Finding the biaxial strain in the (0001) plane that gives PtBi2 (P31m) the wanted density

The aim is to locate the biaxial strain in the (0001) plane for which PtBi2 (P31m) has a density of 12.779 g/cm³, accurate to 0.020 g/cm³, and VASP calculations at the r2SCAN level serve this purpose. It should be kept in mind that the available settings are limited to -4.5, -3, -1.5 and 0 %.

The first run, at −4.5 %, gives 13.063 g/cm³. The result so far was too high, and since stretching a crystal usually lowers its density, the next run used −3 %, which gave 12.909 g/cm³. Linear estimation from the two most recent results places the target near −1.7 %. The closest setting on offer is −1.5 %, where the result is 12.771 g/cm³. This value is within the tolerance of the target, so no further runs were needed, and the search was complete after three runs.